# How the biaxial strain in the (10-10) plane must be set to reach the wanted volume per atom in TaVC2 (R-3m)

Problem: at which biaxial strain in the (10-10) plane does the volume per atom of TaVC2 (R-3m) reach 10.635 Å³, to within 0.020 Å³? This is answered by calculations with PBE in GPAW. Restrict the search to 0, +1, +2 and +3 %, since these are the only settings at which runs can be carried out.

A first calculation at 0 % yields 10.201 Å³.

The value so far is too low. Since stretching a crystal usually gives it more volume, the next setting to try is +2 %, which gives 10.496 Å³.

A straight line through the two latest results meets the target near +2.9 %, so the next run is at +3 %: 10.644 Å³.

This is within the tolerance of the target, so the search ends here.